# Finding the strain along [0001] under uniaxial stress that gives MgZnO2 (R-3m) its target band gap

This memo tracks a search: for MgZnO2 (R-3m), what strain along [0001] under uniaxial stress brings the band gap to 4.51 eV within 0.01 eV? Each run uses HSE06@PBE in GPAW 26.7.0. All structures used here come from an earlier relaxation with PBEsol. Keep in mind that the calculations can only be done at -2.25, -1.5, -0.75 and 0 %.

First up is 0 %, giving 4.46 eV. Too low at the very first setting, which was already at the edge of the range. So the search can only continue on one side, and -1.5 % is the next stop. It returns 4.55 eV. The straight line through the two most recent runs hits the target around -0.83 %. At -0.75 %, the nearest available setting, we get 4.51 eV. Close enough to the target of 4.51 eV, so we are done after three runs.